**Screening crystals of space group P3 for a target mean nearest-neighbour distance**

This search looked for a crystal among 13 crystals of space group P3 whose mean nearest-neighbour distance was 1.683 Å to within 0.030 Å. Each candidate was calculated separately with PBEsol in CP2K.

The table below gives the known mean atomic mass of each candidate.

```
candidate      mean atomic mass (u)
HfSi2CO8                         31
HfSi2GeO8                        36
Si3GeO8                          24
HfSi2PbO8                        47
Ta2NbN3                          83
Ta2RuN3                          84
Cr3Ag2TeSe4S2                    73
Cr3Ag2TeSeS5                     62
TiSi3O8                          22
Ta2MoN3                          83
Ta2VN3                           76
SrAlGaGe2O8                      35
Si3SnO8                          28
```

Among crystals of space group P3, a higher mean atomic mass had mostly gone with a larger mean nearest-neighbour distance in earlier results, and the choice was guided by this.

1. Starting with HfSi2CO8, the result was 1.551 Å.
2. To bring the value up toward the target, HfSi2PbO8 was taken next for its higher mean atomic mass of 47 u. The result was 1.691 Å.

The target was met by HfSi2PbO8, at 1.691 Å, after two runs in total.